At what share of Se replaced by S does the longitudinal speed of sound of K2Se (antifluorite) come to 3.485 km/s? A result within 0.040 km/s is accepted, and each run is made with PBE in VASP. It is assumed that runs are possible at 0, 25, 50, 75 and 100 % and at no other settings.

First, the calculation is carried out at 100 %. The result is 4.209 km/s. The first run is made at an extreme setting and yields a value that is too high. The remaining settings all lie on one side of it, so 50 % is chosen next. The result is 3.798 km/s. The last step went in the right direction but not far enough, so the setting is moved further, to 25 %. This gives 3.625 km/s. A straight line through the last two runs reaches the target at about 5 %. The nearest available setting is 0 %, which gives 3.487 km/s. The target of 3.485 km/s is thus met within the tolerance, and the search is complete after four runs.